At which biaxial strain in the (001) plane does the volume per atom of Ba2HfS4 (I4/mmm) come to 26.977 Å³? We accept results within 0.040 Å³. The calculations use SevenNet-0+D3(BJ) in SevenNet 0.13.0. Only the following settings are possible for the runs: -2.25, -1.5, -0.75 and 0 %.

We begin with a run at 0 %. It gives 27.241 Å³. The value so far is too high. We know that stretching a crystal usually gives it more volume. So the next run used −0.75 %. It gave 26.968 Å³. That is close enough to the target of 26.977 Å³. The search stops here. An interpolation between the runs puts the exact value of 26.977 Å³ at about −0.725 %.